It is to be determined which of 10 crystals that contain cadmium reaches a band gap of 1.07 eV, with a tolerance of 0.20 eV. The calculations are run one candidate at a time in VASP, with r2SCAN+rVV10. The calculations were done on structures that had previously been relaxed with PBEsol.

The table below gives the known mean atomic mass of every candidate.

| candidate | structure | mean atomic mass (u) |
|---|---|---|
| Cd4Te3Se | Cm | 114 |
| ZnAl4CdO8 | F-43m | 30 |
| Cd2As2O7 | C2/m | 44 |
| HfCdB2O6 | R-3 | 41 |
| SrCd2P2 | P-3m1 | 75 |
| Cd4HgS5 | R3m | 81 |
| Cd2SbBr | P3m1 | 107 |
| LaCdCuAu | F-43m | 128 |
| Zn4CdAu2Pd | R-3m | 109 |
| Mg2CdCu3Sb4 | P-42m | 84 |

Earlier results for crystals that contain cadmium show that those with a higher mean atomic mass mostly have a smaller band gap. This was used to guide the choice of candidates. For ZnAl4CdO8, the first candidate, a band gap of 3.85 eV is calculated. With the result above the target, Mg2CdCu3Sb4 is calculated next, as its mean atomic mass of 84 u is higher. This yields 0.00 eV. Fitting a straight line to the last two results gives a mean atomic mass of about 69 u. So SrCd2P2 is next, at 75 u. Its result is 1.32 eV. The linear estimate from the last two results is a mean atomic mass of about 77 u. The remaining candidate nearest to that is Cd4HgS5, at 81 u, and it gave 0.96 eV. With this, the sought crystal is found, and no further candidates were calculated.